Which of 9 crystals that contain magnesium has a volume per atom of 31.2 Å³, within 0.7 Å³? The volume per atom is calculated with PBE in Quantum ESPRESSO 7.5, one candidate at a time.

For each candidate, the mean atomic mass is already available:

| candidate | structure | mean atomic mass (u) |
|---|---|---|
| MgZnO2 | P4/mmm | 30 |
| Mg3Cd2TeS4 | R3m | 55 |
| MgGeN2 | R3m | 31 |
| SrMg2Si2 | P-3m1 | 38 |
| MgFeO3 | R-3 | 26 |
| MgCuPBr | P4/mmm | 50 |
| Mg2ZrSnO6 | P4/mmm | 35 |
| MgO | P4_2/mnm | 20 |
| Mg4PTe2Br | Pmm2 | 58 |

Earlier results for crystals that contain magnesium show that those with a higher mean atomic mass mostly have a larger volume per atom. This guides the choice among the candidates.

First comes Mg3Cd2TeS4. Its volume per atom is 26.1 Å³.

The result is too low. A crystal with a higher mean atomic mass follows, Mg4PTe2Br at 58 u, and gives 31.5 Å³.

This crystal meets the target of 31.2 Å³ within the tolerance and is the one that was looked for.